## How the biaxial strain in the (0001) plane can bring Ti4VCN4 (R3m) to a wanted volume per atom

In this section I look for the biaxial strain in the (0001) plane that brings the volume per atom of Ti4VCN4 (R3m) to 9.626 Å³, within 0.010 Å³, with calculations done in SevenNet at the SevenNet-l3i5 level. Only the settings -0.75, 0, +0.75 and +1.5 % were available for the runs.

The first run, at 0 %, gives 9.556 Å³. Physics gives a clear hint here: stretching a crystal usually gives it more volume. With the value too low, the next setting to try was +0.75 %, and it produced 9.633 Å³. This meets the target of 9.626 Å³ within the tolerance, which brought the search to an end. By interpolating between the runs, exactly 9.626 Å³ would correspond to a setting of about +0.682 %.